**Reaching a set density in MgSe (rock salt) by varying the share of Mg replaced by Sr**

Goal: find the share of Mg replaced by Sr at which MgSe (rock salt) has a density of 4.30 g/cm³ (±0.02 g/cm³). All runs used rev-vdW-DF2 in CP2K. Runs are only available at 0, 25, 50, 75 and 100 %.

The first run, at 0 %, gives 4.02 g/cm³. Since the starting run used an extreme setting and fell short, everything left lies on one side of it. 25 % is next and gives 4.05 g/cm³.

That moved the right way but too little. At 75 % I get 4.30 g/cm³. That is within the tolerance, so the search stops here.